The search concerns which of 8 crystals that contain indium has a band gap of 1.77 eV to within 0.07 eV. Candidates are evaluated one by one using PBE in SIESTA. The crystal structures had been relaxed beforehand with LDA.

For every candidate, the mean atomic mass is already available and is listed below.

\begin{tabular}{lr}
\hline
candidate & mean atomic mass (u) \\
\hline
InMo3Se3 (P6\_3/m) & 91.4 \\
Ga2In2Sb3F3 (R3) & 79.1 \\
ScInN2 (P4/mmm) & 46.9 \\
Y3In5N8 (Cmm2) & 59.6 \\
Ga2In2As3F3 (R3) & 65.1 \\
ScAl2InN4 (P3m1) & 33.7 \\
In2Si3O9 (P6\_3/mcm) & 32.7 \\
InAgAuPd (F-43m) & 131.5 \\
\hline
\end{tabular}

For crystals that contain indium, it is known from earlier results that the band gap is mostly smaller where the mean atomic mass is higher. This relation is applied when candidates are chosen.

Calculation of the first candidate, Ga2In2As3F3, gives 0.00 eV.

As the result is too low, In2Si3O9 is calculated next, its mean atomic mass of 32.7 u being lower. It yields 2.36 eV.

Linear estimation based on the last two results indicates a mean atomic mass of roughly 40.8 u. The candidate nearest to this, ScInN2 at 46.9 u, results in 0.76 eV.

The target is estimated at a mean atomic mass of about 37.9 u by a straight line through the last two points, and ScAl2InN4, with 33.7 u, is the closest remaining choice. It gives 1.77 eV.

With this value, the target of 1.77 eV is reached, and this crystal was taken as the answer after four runs.